At which pressure does the band gap of CO2 (rutile) come to 7.580 eV, within a tolerance of 0.020 eV? This is established through calculations with mBEEF using VASP. Prior to these calculations, the structures were relaxed with HSE06+D3. Results can be obtained at 0, 1, 2, 3 and 4 GPa, and at no other settings.

A first calculation is carried out at 0 GPa and returns 7.112 eV.

Because the initial run employed an extreme setting and its result fell short of the target, the search can continue in one direction only. The setting 2 GPa is taken next and yields 7.407 eV.

Drawing a straight line through the two most recent runs gives an estimate of about 3.2 GPa. Of the available settings, 3 GPa lies nearest, and the run there gives 7.499 eV.

A straight line fitted to the last two values meets the target at approximately 3.9 GPa. The run at 4 GPa, the setting closest to this estimate, returns 7.573 eV.

With this result the target of 7.580 eV is met within the tolerance, and the search is complete.